Which biaxial strain in the (100) plane brings the density of Na2Zn2O3 (P4_32_12) to 4.123 g/cm³, within 0.006 g/cm³, was established by successive PET-OMat-S+D3(BJ) calculations with UPET. Only the settings -1, 0, +1 and +2 % can be examined, as the runs are restricted to these values.

At 0 %, the initial run yields 4.144 g/cm³. Because stretching a crystal usually lowers its density, a result that is too high points to the side of the range where +2 % lies, and the run at that setting gave 4.072 g/cm³. A straight line through the last two results reaches the target at about +0.6 %. The nearest available setting is +1 %, which gives 4.112 g/cm³. Although the target of 4.123 g/cm³ lies between the values obtained at the neighbouring settings 0 % and +1 %, neither value is within the tolerance, so the search found no setting. The nearest result, 4.112 g/cm³, belongs to +1 %, and interpolating along a straight line gives about +0.7 % as the point where the target would be reached.